The minimum direct gap of 13 crystals that contain oxygen is calculated one by one with OFR2 (VASP 6.6.1) until one reaches 1.1 eV within 0.1 eV. From earlier calculations, formation energy is already available for each candidate:

```
candidate  structure  formation energy (eV/atom)
Ba2ZrTiO6      Fm-3m                       −3.37
Na2O          rutile                       −1.18
NaNbO3          P4mm                       −2.59
Ba2TaAsO6      Fm-3m                       −2.58
Rb2O          rutile                       −0.92
KNbO3           P4mm                       −2.66
LuYAl2O6      P4/mmm                       −3.26
Ba2TaAlO6      Fm-3m                       −3.15
Sr2TaAlO6      Fm-3m                       −3.19
K2O           rutile                       −1.00
Sr2VAlO6       Fm-3m                       −2.98
Ba2ScTaO6      Fm-3m                       −3.34
Li2O          rutile                       −1.78
```

The choice of candidates relies on earlier results for crystals that contain oxygen, in which a higher formation energy has mostly come with a smaller minimum direct gap.

The first candidate, Li2O, gives 3.6 eV. Above target, so higher formation energy next: Rb2O, formation energy −0.92 eV/atom, gives 0.3 eV. Linear estimate: formation energy about −1.13 eV/atom. Closest remaining candidate Na2O (−1.18 eV/atom): 1.1 eV. This crystal fits. No further candidates checked.